The band gap of Sc2GeTe2Se2 (I-4m2) should come to 0.595 eV, within 0.020 eV. Calculations in GPAW with r2SCAN show at which biaxial strain in the (001) plane this happens. Runs are possible only at -3.6, -2.4, -1.2 and 0 %.

The first try uses −3.6 % and yields 0.279 eV. The opening run takes an extreme setting. Its value comes out too low, so only the settings on one side stay in play. Next is −2.4 %, which gives 0.396 eV.

By a straight line through the two latest runs, the target falls at about −0.4 %. The closest setting, 0 %, yields 0.591 eV. The target of 0.595 eV is reached at 0 %, where the value is 0.591 eV.